Calculations with PW91 in FLEUR are used to find out at which biaxial strain in the (0001) plane the band gap of Ba2NF (P-3m1) equals 1.34 eV, to within 0.02 eV. The calculations start from structures that were relaxed earlier with PBE. Only the settings 0, +1.5, +3 and +4.5 % can be computed.

A first run is made at +4.5 %. It gives 1.19 eV.

With the first run at the edge of the available settings already too low, the search can only continue in one direction. It proceeds to +1.5 %, where the result is 1.49 eV.

From the last two runs, a linear estimate puts the target at about +3.0 %. The run is made at +3 %, the nearest available setting, and gives 1.34 eV.

With this result inside the tolerance, the workflow stops, having used three runs in total.